Which of 10 crystals of two elements has a maximum zone-centre phonon frequency without LO shift of 334 cm⁻¹, within 10 cm⁻¹? The maximum zone-centre phonon frequency without LO shift is calculated with AM05 in VASP, one candidate at a time. The volume per atom of each candidate is known from earlier calculations. The values are listed below.

| candidate | structure | volume per atom (Å³) |
|---|---|---|
| Si5Ge3 | Pmm2 | 21.1 |
| HfNb3 | P4/mmm | 18.6 |
| NiS | NiAs type | 12.7 |
| NaBr | rock salt | 27.0 |
| ZrN | rock salt | 11.8 |
| LiAg | CsCl type | 15.1 |
| YCu | CsCl type | 20.2 |
| MgIn | P4/mmm | 22.5 |
| SrF2 | fluorite | 16.3 |
| YAs | rock salt | 23.8 |

Earlier results for crystals of two elements show that those with a larger volume per atom mostly have a lower maximum zone-centre phonon frequency without LO shift. This guides the choice of candidate.

The first candidate is SrF2. Its maximum zone-centre phonon frequency without LO shift comes out at 276 cm⁻¹. The value falls short of the target. A smaller volume per atom is called for. LiAg has 15.1 Å³ and gives 341 cm⁻¹. This is the crystal that was looked for. The search took two runs.